**Worked solution: matching the mean nearest-neighbour distance of Ta2Al3C4 (P6_3/mmc) by choice of pressure**

Problem: at which pressure does the mean nearest-neighbour distance of Ta2Al3C4 (P6_3/mmc) reach 2.041 Å, within 0.002 Å? I answer this with PET-OMat-S calculations in UPET 0.3.1. I can only carry out calculations at 0, 2.5, 5, 7.5 and 10 GPa and at no other setting.

Starting at 2.5 GPa, I get 2.056 Å. 7.5 GPa is the next setting I try, because the value is too high and pressure usually brings the atoms closer together. It yields 2.041 Å. This is within the tolerance, so the search ends here after two runs.